We want to know at which biaxial strain in the (001) plane the density of TaWC2 (C2/m) comes to 15.833 g/cm³, give or take 0.020 g/cm³. The calculations were done with LDA in SIESTA. I should say that runs are possible at -2.25, -1.5, -0.75 and 0 % and at nothing in between.

The first run was at 0 %, with a result of 15.408 g/cm³. The value so far is too low. Since stretching a crystal usually lowers its density, the next setting belongs on the side that corrects this, so I tried -1.5 %, which gives 15.704 g/cm³. A straight line through the last two runs reaches the target at about -2.15 %. The nearest setting available is -2.25 %, which gave 15.840 g/cm³. This result is close enough to 15.833 g/cm³, so no further runs are needed. The search took three runs in total.